The aim is to find the strain along [010] under uniaxial stress at which TaSeN (P2_1/c) has a density of 10.606 g/cm³ within 0.005 g/cm³, using PBEsol calculations in VASP. Runs are available only at -1.6, -0.8, 0, +0.8 and +1.6 %.

At 0 %, the starting point, the result is 10.569 g/cm³. The current value is too low, and stretching a crystal usually lowers its density. This points to -0.8 % as the next setting. It gives 10.591 g/cm³.

The last two results, joined by a straight line, point to about -1.35 %. We run the nearest available setting, -1.6 %, and obtain 10.607 g/cm³. The value falls inside the tolerance, and the search ends here.

The complete set of runs, in the order they were made, appears in the table below.

| strain (%) | density (g/cm³) |
|---|---|
| 0 | 10.569 |
| -0.8 | 10.591 |
| -1.6 | 10.607 |